### The density of crystals of space group Cmmm and the choice of a candidate

Among 10 crystals of space group Cmmm, a crystal is sought whose density is 6.15 g/cm³, within 0.30 g/cm³. Each candidate is calculated in turn with PBE, using GPAW 26.7.0. For all candidates the mean atomic mass is known in advance, as listed here.

```
candidate    mean atomic mass (u)
Al8CoCuPtRh                    53
Fe3Co2Ni                       57
SiSn3O8                        43
LaNiPt4                       163
ZrHf                          135
Fe4Co3Pt                       74
TiTa3Ru4                      124
NbAlO4                         31
Sn                            119
TiNbGe2                        72
```

The choice is guided by earlier results for crystals of space group Cmmm: in these, a higher mean atomic mass mostly accompanies a higher density.

1. The search begins with Fe4Co3Pt. Its density is calculated as 10.08 g/cm³.
2. Since the result is too high, NbAlO4 is chosen next for its lower mean atomic mass of 31 u. The result is 4.81 g/cm³.
3. A straight line through the last two results puts the target at a mean atomic mass of about 42 u. Of the candidates left, SiSn3O8 comes nearest (43 u), and it gives 6.28 g/cm³.

This lies within the tolerance of the target, and the crystal is the one looked for. The search ends after three runs.